## NbMnP (Pnma): adjusting strain along [100] under uniaxial stress to reach a given volume per atom

For NbMnP (Pnma) I look for the strain along [100] under uniaxial stress that brings the volume per atom to 12.698 Å³ within 0.005 Å³. The runs are PBEsol calculations done in VASP 6.6.1. The available settings are limited to -1, -0.5, 0, +0.5 and +1 %. No other settings can be run.

I start at -0.5 % and obtain 12.712 Å³. So far the result is too high. It is known that stretching a crystal usually gives it more volume. This points me to -1 %, and that run gives 12.688 Å³. The target of 12.698 Å³ lies between the results for -1 % and -0.5 %, which are neighbouring settings, but neither result is within the tolerance. The closest is -1 %, with 12.688 Å³. A straight line between the two results reaches the target at about -0.79 %.